### Determination of the strain along [0001] under uniaxial stress at which BN (wurtzite) attains a prescribed uniaxial stress

At which strain along [0001] under uniaxial stress does the uniaxial stress of BN (wurtzite) come to -18.664 GPa, within 3.000 GPa? Calculations with LDA, carried out in VASP, are used to answer this. Calculations can be carried out only at the following settings: -3, -1.5, +1.5 and +3 %.

The initial calculation at -3 % yields -35.601 GPa. With the value too low, the choice of the next setting follows from physics: more stretching needs more tensile stress. The run at -1.5 % gives -17.045 GPa. This result is acceptable within the tolerance, which ends the search.